Our goal was a strain normal to the plane of 0.382 %, within 0.070 %, for WMoSi2Ge2 (Cm). The question was which biaxial strain in the (001) plane gave this, and we found out by calculation with PBEsol in GPAW 26.7.0. We could only run calculations at -2, -1, +1 and +2 %, so we limited the search to these settings.

Our first run was at +1 %. It gave -0.347 %. We were too low at this stage. Since a crystal that is stretched in a plane usually gets thinner across it, we moved to -2 %, on the side that should correct this. That run gave 0.738 %. We drew a straight line through the last two results. It crossed the target at about -1.0 %, so we ran the nearest available setting, -1 %, and got 0.362 %. This was within the tolerance, so the search stopped here.